## CsCl (CsCl type): adjusting biaxial strain in the (110) plane to reach a given electronic permittivity

The aim is to find the biaxial strain in the (110) plane at which CsCl (CsCl type) has an electronic permittivity of 3.209 to within 0.007, using LDA in ABINIT. We can carry out calculations at -4.5, -3, -1.5 and 0 %, and at no other settings.

We started at -4.5 %, which gives 3.302.

Starting from an extreme setting gave a value above the target. That leaves only the settings on one side, and -1.5 % comes next, at 3.206. That meets the tolerance, and the search finishes after two runs.